We want the band gap of ZnSiN2 (R3m) to come to 2.780 eV, within 0.040 eV, by changing the share of Zn replaced by Mg. Calculations with HSE06@PBE in GPAW 26.7.0 show when it does. The structures used here come from an earlier relaxation with PBE+D3(BJ), a different method. Keep in mind that runs can be done at 0, 33.3, 66.7 and 100 % and nowhere in between.

We start at 0 % and get 2.201 eV. The first result, taken at an end of the range, was too low. That leaves settings on one side only, so we go on with 66.7 %, which yields 2.752 eV. This is within the tolerance, so the search stops here.